We search 10 crystals of space group Cmmm for a density of 8.2 g/cm³, allowing 0.2 g/cm³. One candidate at a time is calculated with PET-OMat-S in UPET.

The mean atomic mass of each candidate is already known and is listed below.

```
candidate  mean atomic mass (u)
YIr2ReSi2                   119
VW                          117
TaVO4                        49
NbAl3                        43
Zr3HfO8                      48
YRh2ReSi2                    90
CrCu5                        62
SnPb3Te4                    156
Fe3Co                        57
Co2WMo                       99
```

Guide for the search: in earlier results for crystals of space group Cmmm, a higher mean atomic mass mostly came with a higher density.

We start with VW and obtain 13.1 g/cm³.

Too high, so we move to a lower mean atomic mass. For Zr3HfO8, with 48 u, the result is 7.2 g/cm³.

From a straight line through the two latest results, the target lies at a mean atomic mass of roughly 60 u. We take CrCu5, with 62 u, and obtain 8.3 g/cm³.

That meets the tolerance. The search ends here after three runs.